The task is to find which of 15 films that contain silicon has an ionisation energy of 4.9 eV, within 0.1 eV. The ionisation energy is calculated for one candidate at a time with PBE in VASP 6.6.1. The crystal structures were relaxed beforehand with a different method, r2SCAN. The following table lists the band gap for each candidate, taken from earlier calculations.

| candidate | crystal structure | film | band gap (eV) |
|---|---|---|---|
| Si5Sn(010) | Imm2 | 17.8 Å, H-capped | 0.53 |
| Si2Ge2H(0001) | – | 13 Å, H-capped, H at the surface | 0.71 |
| Si2Ge2Cl(0001) | – | 13 Å, H-capped, Cl at the surface | 0.52 |
| Si5Ge(100) | Imm2 | 3.9 Å, H-capped | 2.09 |
| SiGe5(100) | I-4m2 | 4.0 Å, H-capped | 1.96 |
| Si3Ge2Sn(11-20) | P3m1 | 6.0 Å, H-capped | 1.48 |
| Si2Ge3Sn(100) | I-4m2 | 8.1 Å, H-capped | 0.84 |
| SiO2(0001) | P3_221 | 7.3 Å | 3.73 |
| Y2Si2O7(010) | P2_1/c | 16.2 Å | 4.24 |
| SiGe2(100) | C2/m | 11.9 Å, H-capped | 0.97 |
| LaTaSiGeO8(100) | I-4m2 | 6.9 Å | 2.99 |
| SiGe(10-10) | P6_3mc | 13.6 Å, H-capped | 0.60 |
| Si2Ge2F(0001) | – | 13 Å, H-capped, F at the surface | 0.54 |
| ZrSiO4(110) | I4_1/amd | 7.0 Å | 4.15 |
| SiSn(10-10) | wurtzite | 3.7 Å, H-capped | 1.47 |

In films that contain silicon, the ionisation energy is mostly higher when the band gap is larger, as earlier results show. The search uses this trend to pick candidates. Calculation of SiGe(10-10) comes first and gives 4.3 eV. With the value too low, SiGe2(100) follows, with a larger band gap of 0.97 eV. It yields 4.3 eV. Too low. The next candidate, Si3Ge2Sn(11-20), has a larger band gap of 1.48 eV and gives 4.7 eV. Linear estimate from the last two results: a band gap of about 1.73 eV. Nearest candidate left: SiGe5(100), with 1.96 eV, giving 4.9 eV. The result is close enough to the target, and the search stops at this crystal.